Which of 11 crystals of three elements has a transverse speed of sound of 3.325 km/s, within 0.070 km/s? The transverse speed of sound is calculated for one candidate at a time with SevenNet-l3i5 in SevenNet 0.13.0. Each candidate is listed below with its mean atomic mass, which is already known.

```json
[
  {"candidate": "GaInO3 (P6_3/mmc)", "mean atomic mass (u)": 47},
  {"candidate": "FeCoNi2 (Pmmm)", "mean atomic mass (u)": 58},
  {"candidate": "NbAlO4 (I-4m2)", "mean atomic mass (u)": 31},
  {"candidate": "Ga2AsP (I-42d)", "mean atomic mass (u)": 61},
  {"candidate": "ZrVC (R3m)", "mean atomic mass (u)": 51},
  {"candidate": "Ru2SiAs (Heusler)", "mean atomic mass (u)": 76},
  {"candidate": "Fe3Ni3Pt2 (P-4m2)", "mean atomic mass (u)": 92},
  {"candidate": "Co5CuRu (P-6m2)", "mean atomic mass (u)": 66},
  {"candidate": "Zn3CdO4 (Amm2)", "mean atomic mass (u)": 47},
  {"candidate": "KInSe2 (R-3m)", "mean atomic mass (u)": 78},
  {"candidate": "CdHg4S5 (Imm2)", "mean atomic mass (u)": 108}
]
```

The choice is guided by earlier results for crystals of three elements. In these, a higher mean atomic mass mostly comes with a lower transverse speed of sound.

1. The search starts with Fe3Ni3Pt2. The result is 2.024 km/s.
2. The value falls short. Moving to a lower mean atomic mass, the next candidate is ZrVC (51 u). It gives 2.779 km/s.
3. Too low. NbAlO4 is chosen next for its lower mean atomic mass of 31 u. The result is 3.676 km/s.
4. This is too high. A crystal with a higher mean atomic mass is next: GaInO3, with 47 u. It gives 3.306 km/s.

This crystal is the match. The search took four runs.